# Finding the share of As replaced by P at which ZnAlAsS (R3m) reaches a given lattice parameter a

Which share of As replaced by P gives ZnAlAsS (R3m) a lattice parameter a of 6.6610 Å, within 0.0100 Å? Runs with PBEsol in GPAW settle the question. Calculations are available only at the following settings: 0, 33.3, 66.7 and 100 %.

Starting at 33.3 %, the value comes out as 6.7411 Å. The value is too high. With only one run the direction is unknown, so a second run follows at 100 %, giving 6.6420 Å. The target lies between the results at 33.3 % and 100 %, so the next run is at 66.7 %. It gives 6.6909 Å. The target of 6.6610 Å falls between the results for 66.7 % and 100 %, which are neighbours among the available settings. Neither result is within the tolerance, so the search ends without a match. The nearest value, 6.6420 Å, comes from 100 %, and linear interpolation places the target at about 87 %.